The question is which of 9 crystals that contain aluminium has a formation energy of −0.5470 eV/atom, within 0.1000 eV/atom. We calculate the formation energy with SevenNet-l3i5 in SevenNet, one candidate at a time. From earlier calculations, we already know the volume per atom of each candidate:

```
candidate           volume per atom (Å³)
Al3Ga2InAs6 (Cm)                  24.679
Al3P2N (I-4m2)                    16.346
Al4As3P (Cm)                      22.730
AlGa2InSb2AsP (Cm)                27.140
Zn2Al3GaO8 (Cm)                   10.357
Al3NiPtRu (P4mm)                  13.507
SrZrAl2O6 (I-42m)                 10.405
AlWS4 (Cmmm)                      19.358
Lu3AlO6 (R-3)                     12.478
```

The choice is guided by earlier results for crystals that contain aluminium, in which a larger volume per atom mostly came with a higher formation energy. The first candidate is Al3P2N, which gives −0.6931 eV/atom. Too low. We go to a larger volume per atom and take AlWS4, whose volume per atom is 19.358 Å³. That gives −0.5172 eV/atom. So this crystal is the match, and the search ends after two runs.